Take LuYTa2O8 (P2). We change its biaxial strain in the (010) plane until the in-plane stress is -3.549 GPa, within 0.800 GPa. The calculations are MACE-MPA-0+D3(BJ), done in MACE. Nothing between the listed points is computed. The available settings are -2.4, -1.2, +1.2 and +2.4 %.

Start with +1.2 %. The value comes out at 3.677 GPa. The value came out too high. What we know is that more stretching needs more tensile stress. So -1.2 % is the sensible next step. It gives -4.022 GPa.

That is close enough to the target. The search took two runs. If we interpolate between the runs, we get about -1.05 % for exactly -3.549 GPa.